The electron affinity of 10 films with (110) faces is computed candidate by candidate at the PBE0@PBE level in GPAW until a value of 2.120 eV within 0.100 eV is obtained. The geometries used here were obtained from an earlier relaxation with PBE. Earlier calculations provide the band gap of every candidate, and these values are collected below.

```json
[
  {"candidate": "KCl(110)", "crystal structure": "–", "film": "11 Å, K at the surface", "band gap (eV)": 6.30},
  {"candidate": "BN(110)", "crystal structure": "zinc blende", "film": "16.6 Å", "band gap (eV)": 4.70},
  {"candidate": "HfGeTe4(110)", "crystal structure": "Cmc2_1", "film": "7.7 Å", "band gap (eV)": 1.63},
  {"candidate": "ZnO(110)", "crystal structure": "zinc blende", "film": "4.9 Å", "band gap (eV)": 3.90},
  {"candidate": "AlP(110)", "crystal structure": "zinc blende", "film": "7.8 Å", "band gap (eV)": 2.80},
  {"candidate": "SiO2(110)", "crystal structure": "I-4", "film": "18.8 Å", "band gap (eV)": 6.43},
  {"candidate": "Na2HgO2(110)", "crystal structure": "I4/mmm", "film": "4.9 Å", "band gap (eV)": 4.33},
  {"candidate": "In3SbAs2(110)", "crystal structure": "–", "film": "13 Å, Sb at the surface", "band gap (eV)": 1.28},
  {"candidate": "CdS(110)", "crystal structure": "zinc blende", "film": "18.8 Å", "band gap (eV)": 2.86},
  {"candidate": "C(110)", "crystal structure": "diamond", "film": "12.6 Å, H-capped", "band gap (eV)": 3.40}
]
```

In previous results for films with (110) faces, the band gap and the electron affinity tend to move in opposite directions, so a larger band gap is taken to indicate a smaller electron affinity when candidates are selected.

1. Calculation of the first candidate, KCl(110), gives 0.912 eV.
2. A smaller band gap is sought next because the value is too low, and Na2HgO2(110), with a band gap of 4.33 eV, gives 2.122 eV.

With this value, the target of 2.120 eV is reached, and this crystal was taken as the answer after two runs.